We ask at which biaxial strain in the (100) plane the minimum direct gap of MgGeP2 (I-42d) reaches 1.625 eV, within 0.020 eV. We answer this with r2SCAN calculations in the unnamed plane-wave code. Calculations are available only at -2, -1, 0, +1 and +2 %.

The initial setting is 0 %. It yields 1.733 eV. This value is too high. One run does not show the direction, so we try +2 %. It gives 1.856 eV. The last two runs define a straight line. This line meets the target at about -1.8 %. We use -2 %, the nearest available setting, and obtain 1.586 eV. A linear estimate places the target near -1.4 %. The closest available setting is -1 %. The run gives 1.662 eV. The closest result, 1.662 eV, comes from -1 %. It still lies outside the tolerance. The target of 1.625 eV lies between the results of the neighbouring settings -2 % and -1 %. A linear interpolation between them gives about -1.5 %. No setting therefore satisfies the target.